Screening crystals that contain gallium for a target minimum direct gap

The goal is a crystal with a minimum direct gap of 1.18 eV, within 0.10 eV, from a pool of 11 crystals that contain gallium. Calculations with SCAN, run in VASP 6.6.1, check the candidates one by one. These calculations start from structures that had already been relaxed with PBE. We already have the mean atomic mass of each crystal, as listed here.

| candidate | mean atomic mass (u) |
|---|---|
| ScGaIn3N5 (R3m) | 52.9 |
| GaInO3 (P6_3/mmc) | 46.5 |
| ScGaN2 (R-3m) | 35.7 |
| Y3GaN4 (P3m1) | 49.1 |
| Ga3InO6 (R3) | 42.0 |
| Al2GaBAs4 (Cm) | 54.3 |
| AlGaO3 (R-3) | 28.9 |
| Sc2GaN3 (I4/mmm) | 33.6 |
| ScGaN2 (P-4m2) | 35.7 |
| GaCuO2 (P6_3/mmc) | 41.3 |
| AlGa2As3 (P3m1) | 65.2 |

A pattern from earlier results for crystals that contain gallium helps here: those whose mean atomic mass is higher mostly have a minimum direct gap that is smaller.

First up is ScGaIn3N5, which gives 0.54 eV.

Since the result is too low, the search turns to GaInO3, whose mean atomic mass is lower at 46.5 u. Its result is 2.00 eV.

A linear estimate from the last two results points to a mean atomic mass near 50.1 u. The closest remaining candidate is Y3GaN4, with 49.1 u, and its result is 1.48 eV.

The search ends without a match. Going by the results so far and the rule that steered the search, the crystal sought should have a mean atomic mass between 49.1 u and 52.9 u, yet none of the untried candidates falls in that range. The closest result came from Y3GaN4, at 1.48 eV.